Task: find the biaxial strain in the (0001) plane that brings the volume per atom of SiC (P3m1) to 10.78 Å³ (tolerance 0.03 Å³). Method: PBEsol, program: the unnamed code. The calculations are restricted to the settings 0, +1.2, +2.4 and +3.6 %.

The first run, at 0 %, gives 10.33 Å³.

The current result is too low. It is known that stretching a crystal usually gives it more volume. The search therefore moves to +2.4 %, which yields 10.78 Å³. The deviation from the target 10.78 Å³ is within the tolerance. The search ends here.